# Matching a given band gap among crystals of four elements

The aim is to find which of 11 crystals of four elements has a band gap of 1.5 eV, within 0.2 eV. The band gap is calculated for one candidate at a time with HSE03 in VASP 6.6.1. The crystal structures were relaxed beforehand with PBE, a different method from the one used for these values.

The candidates and their known mean atomic mass are listed below.

\begin{tabular}{lr}
\hline
candidate & mean atomic mass (u) \\
\hline
Li12I2BrCl9 (C2/m) & 31 \\
GaFeSb2O6 (R3) & 47 \\
Li2TaNbO6 (R3) & 38 \\
BaSrTi2O6 (R3m) & 42 \\
Al3AsPN (P3m1) & 33 \\
GaInAsP (Pmc2\_1) & 73 \\
ScGa2InO6 (R3) & 40 \\
YAlGa2N4 (Pm) & 39 \\
MoGePbO6 (P312) & 52 \\
Sr6SiGeO2 (Pmma) & 66 \\
AlBSbAs (R3m) & 59 \\
\hline
\end{tabular}

Earlier results for crystals of four elements show that a higher mean atomic mass mostly goes with a smaller band gap. This tendency guided the choice of candidates.

BaSrTi2O6 is calculated first and gives 3.5 eV. The result lies above the target, so AlBSbAs, whose mean atomic mass is higher at 59 u, is calculated next. It yields 1.2 eV. By a straight line through the last two points, the target corresponds to a mean atomic mass of about 57 u. MoGePbO6, with 52 u, is the closest of the remaining crystals and gives 1.5 eV. This crystal is therefore the one sought.